### Choosing the biaxial strain in the (001) plane for Ba2SnO4 (I4/mmm) to reach a set maximum zone-centre phonon frequency without LO shift

For Ba2SnO4 (I4/mmm), the aim is a maximum zone-centre phonon frequency without LO shift of 632 cm⁻¹ within 6 cm⁻¹. The biaxial strain in the (001) plane is varied, and each setting is calculated with r2SCAN in the unnamed plane-wave code. We were able to run the calculations at -1.6, -0.8, 0, +0.8 and +1.6 %, and at no other settings.

The initial setting is 0 %, and it gives 605 cm⁻¹. Because the value lies below the target and the direction is not yet known, we add a run at −1.6 %. It yields 667 cm⁻¹. Based on a linear estimate through the last two runs, the target should lie at about −0.70 %. At −0.8 %, the nearest available setting, the result is 635 cm⁻¹. The search is therefore complete after three runs.